## Crystals that contain rubidium screened for a target effective hole mass

We search 9 crystals that contain rubidium for one whose effective hole mass equals 0.86 mₑ within 0.06 mₑ. Each candidate requires a calculation with PBEsol, carried out in CP2K. The calculations use structures that had previously been relaxed with r2SCAN.

The following table gives the band gap of the candidates, as obtained in earlier calculations.

```
candidate              band gap (eV)
Rb2AgSbCl6 (Fm-3m)             1.119
Rb3W2Cl9 (P6_3/mmc)            1.244
Rb2Au2ICl5 (P1)                0.551
Rb2AgBiCl6 (Fm-3m)             1.585
RbAuCl3 (C2/m)                 0.805
Rb2Au2I3Cl3 (P1)               0.374
Rb3Cr2Cl9 (P6_3/mmc)           1.560
Rb2TiCu2S4 (P4_2/mcm)          1.569
Rb2YAgCl6 (Fm-3m)              3.414
```

The choice is guided by earlier results for crystals that contain rubidium, which show that those with a larger band gap mostly have a larger effective hole mass. We begin with Rb2Au2I3Cl3, which gives 0.19 mₑ. Since the value lies below the target, RbAuCl3 follows, with its larger band gap of 0.805 eV. It yields 0.62 mₑ. A straight line through the last two results puts the target at a band gap of about 1.046 eV. Of the remaining candidates, Rb2AgSbCl6 comes nearest (1.119 eV), and it gives 0.37 mₑ. The calculation for Rb2AgSbCl6 does not follow the rule of thumb, since it moved away from the target. The band gap alone is therefore not decisive, and the search continues. Since the value lies below the target, Rb2TiCu2S4 follows, with its larger band gap of 1.569 eV. It yields 0.85 mₑ. The result falls within the tolerance, and the search among the crystals stops here after four runs.